We search 12 crystals of two elements for a transverse speed of sound of 1.1 km/s, allowing 0.1 km/s. One candidate at a time is calculated with PET-MAD-S 1.6 in UPET 0.3.1. The following table gives the known mean atomic mass for every candidate.

| candidate | mean atomic mass (u) |
|---|---|
| Zr5As4 (P6_3/mcm) | 84 |
| NaIn2 (P6_3/mmc) | 84 |
| ZrC (rock salt) | 52 |
| NbGe (rock salt) | 83 |
| TlI (CsCl type) | 166 |
| CdS (zinc blende) | 72 |
| SnH2 (fluorite) | 40 |
| Si5Ge (P3m1) | 36 |
| OsPb (P2_13) | 199 |
| ZrAl (P4/mmm) | 59 |
| Si5Sn (I-4m2) | 43 |
| Pd3Sn (Cu3Au type) | 109 |

Guide for the search: in earlier results for crystals of two elements, a higher mean atomic mass mostly came with a lower transverse speed of sound.

1. The calculation for SnH2, the first candidate, gives 1.5 km/s.
2. This is too high, so the next candidate has a higher mean atomic mass: ZrAl, at 59 u. It gives 3.3 km/s.
3. Against the rule of thumb, ZrAl moved the value away from the target. The mean atomic mass alone does not decide the outcome. Because the result was too high, I looked for a higher mean atomic mass and chose TlI at 166 u. I got 1.1 km/s.

Its value matches the target of 1.1 km/s within the tolerance, so this is the crystal we were looking for.